Using MACE with MACE-MPA-0+D3(BJ), candidates from 10 crystals of three elements are calculated one by one until one has a formation energy of -3.3165 eV/atom within 0.1000 eV/atom.

Earlier calculations give the volume per atom of each candidate:

| candidate | structure | volume per atom (Å³) |
|---|---|---|
| GaAlAs2 | Cm | 22.94 |
| Cu3AgO2 | R-3m | 13.92 |
| HfGeO4 | P2_1/m | 11.23 |
| BSbN2 | R3 | 15.27 |
| Ga3AsP2 | Cc | 21.07 |
| KNbO3 | Amm2 | 13.36 |
| CsLi2Cl3 | Cmcm | 26.33 |
| LuTaO4 | P-4m2 | 10.93 |
| YAlO3 | R3m | 12.22 |
| KLiTe | P4/nmm | 27.89 |

Guiding the choice is a trend from earlier results for crystals of three elements: those with a larger volume per atom mostly have a higher formation energy.

First up: GaAlAs2, with a formation energy of -0.3706 eV/atom. Too high. Turning to a smaller volume per atom, the next candidate is LuTaO4 (10.93 Å³), which gives -3.3652 eV/atom. That matches the target of -3.3165 eV/atom, so this is the crystal the search was looking for. Total: two runs.